Goal of this workflow: a mean nearest-neighbour distance of 2.6011 Å (within 0.0020 Å) for Zn3Te2Se (Cmc2_1), reached by adjusting the biaxial strain in the (001) plane. Each run is a PBE calculation in GPAW. The set of settings that can be run is fixed to 0, +1.5, +3 and +4.5 %.

To begin, we calculate at 0 %. The result is 2.5760 Å. Running +3 % next gives 2.6018 Å. This setting was chosen because the value was too low and stretching a crystal usually moves its atoms apart. This meets the target within the tolerance. The search took two runs in total.